Using PBE+D3(BJ) in SIESTA, we calculate the longitudinal speed of sound of 13 crystals that contain selenium one by one until one reaches 4.829 km/s within 0.050 km/s. For each candidate, the volume per atom from earlier calculations is listed below.

```
candidate      structure  volume per atom (Å³)
ZnCdHgSe3           P3m1                27.566
Cd2TeSe              R3m                31.162
MgZn3Se4            Pmm2                24.150
ZnCdSe2             P3m1                25.969
ZnSe            wurtzite                23.297
CdSe            wurtzite                29.155
CdSe              P3_221                23.493
MgSe            wurtzite                26.421
Cd2TeSe             P3m1                31.188
Zn3Hg3Te2Se3S       P31m                27.527
ZnSe              P6_222                20.259
Mg3Ag2Se4          P-43m                25.594
ZnHgTeSe            P3m1                29.259
```

The choice is guided by earlier results for crystals that contain selenium: there, a larger volume per atom mostly means a lower longitudinal speed of sound.

The first calculation, for CdSe (wurtzite), gives 3.494 km/s.

Too low. We move to a smaller volume per atom and take ZnSe (wurtzite) (23.297 Å³), which gives 4.334 km/s.

Below target. The next candidate, ZnSe (P6_222), has a smaller volume per atom of 20.259 Å³ and gives 4.814 km/s.

This is the crystal that was looked for, and the search ends.